## Finding the right pressure for a chosen net spin moment per atom in Co11Rh (Pmm2)

The question is simple: for which pressure does the net spin moment per atom of Co11Rh (Pmm2) come to 1.465 μB, within a margin of 0.005 μB? Calculations with PBEsol in VASP supply the answer. The choice is limited, as the calculations can be carried out only at 0, 5, 10, 15 and 20 GPa.

The first run, at 0 GPa, gives 1.503 μB.
The search began at an extreme setting, and the result came out too high. That leaves settings on one side only. Trying 5 GPa next gives 1.479 μB.
A straight line through the last two runs reaches the target at about 7.9 GPa. The nearest available setting is 10 GPa, which gives 1.456 μB.
The search ends without a match. The target of 1.465 μB lies between the results for 5 GPa and 10 GPa, which are neighbouring settings, but neither comes within the tolerance. The closer of the two is 10 GPa, at 1.456 μB, and a straight line between the two results would reach the target at about 8.0 GPa.